We want the strain along [001] under uniaxial stress at which Mg2SiGeN4 (Pc) has a band gap of 3.268 eV, to within 0.008 eV. The runs below use PBE in VASP 6.6.1. For this question, the choice is limited to -1.5, -0.75, 0, +0.75 and +1.5 %, since those are the only settings at which runs are possible.

Starting at +0.75 %, we obtain 3.191 eV. The value is below the target. With only one point we cannot tell the direction, so we try 0 %, which gives 3.230 eV. A straight line through the last two runs reaches the target at about -0.73 %. The nearest available setting is -0.75 %, which gives 3.266 eV. That result is close enough to the target, and the search ends.